Screening crystals of space group I4/mmm for a target Fermi velocity

This search covers 9 crystals of space group I4/mmm. The aim is a Fermi velocity of 2.449 ×10⁵ m/s, with a tolerance of 0.100 ×10⁵ m/s, and the Fermi velocity is computed with LDA (VWN) in FLEUR MaX-R8.1 for one candidate at a time. The crystal structures were relaxed beforehand with PBEsol, a different method from the one used for these values.

The following table lists the mean atomic mass of each candidate, known before the search.

```
candidate  mean atomic mass (u)
HfAu2                       191
MoGe2                        80
FeCo2Ni                      58
ScAg2                        87
ReGe2                       110
TiH2                         17
ScCu2                        57
AlHg3                       157
ScAu2                       146
```

A useful guide comes from earlier results for crystals of space group I4/mmm: where the mean atomic mass is higher, the Fermi velocity is mostly higher as well.

The first candidate is ScAg2, and its Fermi velocity comes out as 5.141 ×10⁵ m/s.

Since the value is too high, we picked ScCu2, which has a lower mean atomic mass of 57 u. The result is 5.006 ×10⁵ m/s.

Too high. We therefore moved to a lower mean atomic mass and took TiH2, with 17 u. It yields 2.456 ×10⁵ m/s.

With this value inside the tolerance, the search is complete and this crystal is the answer.